Here the search runs over crystals, not settings: 12 point defects in crystals that contain scandium, each calculated in turn with PET-OMat-S+D3(BJ) in UPET, until one has a defect formation energy of 9.12 eV within 0.50 eV. We start from the outward shift of the neighbours values of the candidates, which come from earlier calculations:

\begin{tabular}{lrrr}
\hline
candidate & crystal structure & defect & mean outward shift of neighbours (Å) \\
\hline
Y2Sc2AlN5 & R-3m & N vacancy (next to 6 Sc), cell of 29 atoms & 0.1 \\
MgSc4ZnS8 & F-43m & Zn-on-Sc antisite, cell of 28 atoms & 0.0 \\
Cs2ScAgCl6 & Fm-3m & Cs vacancy, cell of 29 atoms & 0.0 \\
Sc3BiO6 & R3 & Sc vacancy (site 2 of 3), cell of 39 atoms & 0.2 \\
Sc4AlN5 & C2/m & Al-on-Sc antisite (site 1 of 2), cell of 30 atoms & -0.1 \\
ScSb3Te2Se4 & R3m & Se vacancy (next to 3 Sb and 3 Sc), cell of 29 atoms & 0.0 \\
ScAl2In3N6 & Cm & Al-on-In antisite (site 3 of 3), cell of 36 atoms & -0.2 \\
ScAlInN3 & P3m1 & N vacancy (next to 3 In and 3 Sc), cell of 23 atoms & 0.0 \\
YSc3In2N6 & Amm2 & N vacancy (next to 2 In, 3 Sc and 1 Y), cell of 23 atoms & 0.0 \\
Sc3Ga2InN6 & P3m1 & Sc-on-In antisite, cell of 48 atoms & 0.0 \\
ScTaS6 & Pm & Sc vacancy, cell of 31 atoms & -0.1 \\
YSc3InN5 & Cm & N vacancy (next to 2 In and 4 Sc), cell of 29 atoms & 0.0 \\
\hline
\end{tabular}

In earlier results for point defects in crystals that contain scandium, the defect formation energy mostly rises with the outward shift of the neighbours, so a larger outward shift of the neighbours points to a higher defect formation energy. This guides our choice. First comes the N vacancy in YSc3InN5: 2.58 eV. This lies below the target. A crystal with a larger outward shift of the neighbours comes next, namely the Sc vacancy in Sc3BiO6 (0.2 Å), and the result is 10.72 eV. The result is above the target, so we move to a smaller outward shift of the neighbours. The crystal the N vacancy in Y2Sc2AlN5, at 0.1 Å, gives 3.81 eV. Here the search finds nothing. Going by the results and by the rule that guided the search, the outward shift of the neighbours of the wanted crystal should lie between 0.1 Å and 0.2 Å. No untried candidate has an outward shift of the neighbours in that range. Of all results, the one for the Sc vacancy in Sc3BiO6 came closest, at 10.72 eV.